Finding the biaxial strain in the (0001) plane that gives ScAlGa2O6 (R3) its target band gap

At which biaxial strain in the (0001) plane does the band gap of ScAlGa2O6 (R3) come to 3.91 eV, within 0.05 eV? We answer this with LDA runs in Quantum ESPRESSO 7.5. Before these calculations, another method, PBE, relaxes the crystal structures. The only settings we can calculate are -3, -1.5, 0, +1.5 and +3 %.

Starting point 0 %. Result: 3.60 eV.

Too low so far, and the direction is unclear from a single run. We add a run at -1.5 %: 3.80 eV.

Drawing a straight line through the last two points puts the target near -2.3 %. At -3 %, the nearest option, we obtain 3.93 eV.

That lies close enough to 3.91 eV, and the search ends after three runs.